Which biaxial strain in its plane gives HfTiS4 (single layer) the mean nearest-neighbour distance we want

Here's the question. At what biaxial strain in its plane does the mean nearest-neighbour distance of HfTiS4 (single layer) reach 2.4746 Å, within 0.0010 Å? We answer it with PET-OMat-S calculations in UPET. We can't pick any setting we like. We can run at 0, +1, +2 and +3 %, and only there.

Start with 0 %. It comes out at 2.4674 Å.

The last value was too low. We know stretching a crystal usually moves its atoms apart. That tells us the side to search. +2 % is next, and it gives 2.4819 Å.

The straight line through the last two results reaches the target near +1.0 %. So next is +1 %, the closest we have. That gives 2.4746 Å.

That is close enough to 2.4746 Å. The search is done after three runs.